At which share of Sn replaced by Zr does SnO2 (C2/m) attain a maximum zone-centre vibration frequency of 824 cm⁻¹ (tolerance 3 cm⁻¹)? This is addressed with PBEsol calculations performed in the unnamed code. Calculations are available only at the following settings: 0, 25, 50, 75 and 100 %.

At 100 %, the initial calculation yields 805 cm⁻¹. An extreme setting was tried first. Its result was too low, which leaves only the settings on one side of it. Of these, 50 % is run next and gives 836 cm⁻¹. Taking the last two results as linear gives about 69 % for the target. The nearest available setting is 75 %, with 823 cm⁻¹. The target of 824 cm⁻¹ is thus reached within tolerance after three runs.